We search for the strain along [0001] under uniaxial stress that brings the volume per atom of CaTiMoO6 (P312) to 12.733 Å³ within 0.020 Å³, using PET-MAD-S 1.6 in UPET 0.3.1. Runs are available at -2, -1, 0, +1 and +2 % and at no other setting.

We start at 0 % and obtain 12.554 Å³.

The value so far is too low. Since stretching a crystal usually gives it more volume, the search moves to +1 %, which gives 12.639 Å³.

From the last two runs, a linear estimate puts the target at about +2.1 %. The run at +2 %, the nearest available setting, returns 12.722 Å³.

This falls inside the tolerance, and no further run is needed.